The aim was an electron affinity of 2.180 eV for MgO (P6_3/mmc), within 0.004 eV, by adjusting the thickness of a film with (0001) faces. All runs were PBE calculations in GPAW. Bear in mind that the only settings available for runs are 6.3, 8.5, 10.6 and 12.7 Å.

To begin with I did a run at 10.6 Å and got 2.199 eV. That is above the target. To see which way the value moves, a second run was needed, and at 8.5 Å it gave 2.225 eV. That was the wrong direction. Going to the other side, at 12.7 Å, gave 2.179 eV. That falls within the tolerance, so no further runs were needed.